Among 10 crystals that contain manganese, we look for one whose elastic constant C13 lies within 2.00 GPa of 37.21 GPa. The calculations use SevenNet at the SevenNet-l3i5 level, one candidate at a time. Earlier calculations give the following values of volume per atom for the candidates.

<table>
<tr><th>candidate</th><th>structure</th><th>volume per atom (Å³)</th></tr>
<tr><td>MnCoNi6</td><td>P4/mmm</td><td>11.1</td></tr>
<tr><td>MnFe2</td><td>CdI2 type</td><td>11.2</td></tr>
<tr><td>Mn2AgPdAs2</td><td>P-4m2</td><td>16.6</td></tr>
<tr><td>LiDy4MnCd2</td><td>R-3m</td><td>25.5</td></tr>
<tr><td>TiMn2SnO6</td><td>R3</td><td>11.9</td></tr>
<tr><td>Ba2HfMnO6</td><td>P4/mmm</td><td>13.8</td></tr>
<tr><td>MnCdO2</td><td>R-3m</td><td>12.5</td></tr>
<tr><td>Ti3Mn3Sn2</td><td>P-6m2</td><td>16.1</td></tr>
<tr><td>MnFe2Ni9</td><td>P-3m1</td><td>11.1</td></tr>
<tr><td>Mn3Co2Ni</td><td>P4/mmm</td><td>12.1</td></tr>
</table>

Among crystals that contain manganese, a larger volume per atom has mostly gone with a lower elastic constant C13 in earlier results. The search uses this to decide which candidate to try.

For the first candidate, Mn3Co2Ni, the result is 48.95 GPa.

As the value exceeds the target, a crystal with a larger volume per atom is chosen next. This is MnCdO2, at 12.5 Å³, and the result is 89.02 GPa.

This goes against expectation: MnCdO2 brings the value further from the target, so factors other than the volume per atom play a part. The search proceeds. As the value exceeds the target, a crystal with a larger volume per atom is chosen next. This is Ti3Mn3Sn2, at 16.1 Å³, and the result is 73.98 GPa.

Drawing a straight line through the two most recent results points to a volume per atom near 24.9 Å³. We therefore try LiDy4MnCd2 (25.5 Å³) and obtain 37.46 GPa.

This crystal meets the target of 37.21 GPa, which concludes the search after four runs.